The question is which biaxial strain in the (001) plane brings the density of ZrTiPb2O6 (P4mm) to 8.057 g/cm³, within 0.005 g/cm³. Calculations with PBEsol in VASP 6.6.1 answer it. The set of possible settings is limited to -0.8, 0, +0.8 and +1.6 %.

The first run, at 0 %, gives 8.036 g/cm³. So far the result is too low. Since stretching a crystal usually lowers its density, the next setting is -0.8 %. It gave 8.054 g/cm³. This meets the target of 8.057 g/cm³ within the tolerance. The search stops after two runs.